## Finding the pressure that gives Rb6BiAs (P4/mmm) a set band gap

Search over pressure for Rb6BiAs (P4/mmm): the band gap should come to 1.21 eV within 0.05 eV. Calculations: r2SCAN+D4+SOC, the unnamed code. Structures were relaxed beforehand with PBE. Runs are limited to 0, 1.5, 3, 4.5 and 6 GPa.

The first run, at 0 GPa, gives 0.19 eV.
With the first run at one end of the range and its value too low, there is only one direction left to search. 1.5 GPa comes next and yields 0.51 eV.
Drawing a straight line through the last two results gives about 4.8 GPa. 4.5 GPa is the nearest setting and yields 0.99 eV.
On a straight line through the last two runs, the target falls at about 5.9 GPa. The run at 6 GPa, closest to that, gives 1.19 eV.
That is near enough to 1.21 eV, so the search ends after four runs.